### Searching crystals that contain hafnium for a chosen formation energy

We want to find, among 15 crystals that contain hafnium, a crystal whose formation energy is -0.8717 eV/atom, allowing 0.1000 eV/atom. The formation energy is calculated for one candidate after another with MACE-MPA-0 in MACE. The mean atomic mass is already known for each candidate, as listed below.

\begin{tabular}{lrr}
\hline
candidate & structure & mean atomic mass (u) \\
\hline
CsLuHf2O6 & Pmm2 & 76 \\
HfVAlC & P3m1 & 67 \\
Hf3SnSe8 & P2 & 107 \\
ZrHf2O6 & Immm & 60 \\
HfTaNbC3 & P3m1 & 81 \\
HfWS4 & I-4 & 82 \\
Sr4ZrHf2TiO12 & P4/m & 52 \\
HfSn & CsCl type & 149 \\
Zr5HfN6 & P-6m2 & 60 \\
HfTa8AlC6 & P-6m2 & 108 \\
HfNbSnPbO6 & F-43m & 69 \\
Zr2HfCN2 & I4/mmm & 67 \\
LuHf2TaO8 & I-4 & 70 \\
HfNiGe5 & P4/mmm & 86 \\
HfWSiGe & Pmmm & 116 \\
\hline
\end{tabular}

Earlier results for crystals that contain hafnium show that those with a higher mean atomic mass mostly have a higher formation energy, and this guides the choice.

The search begins with Sr4ZrHf2TiO12, whose formation energy turns out to be -3.4369 eV/atom.

The result falls short of the target. Next comes HfTa8AlC6, with a higher mean atomic mass of 108 u, and it gives -0.5796 eV/atom.

If we draw a straight line through the last two results, the target falls at a mean atomic mass of roughly 102 u. The closest candidate left is Hf3SnSe8, at 107 u, which yields -0.9260 eV/atom.

So this is the crystal in question, and no further candidates need to be checked.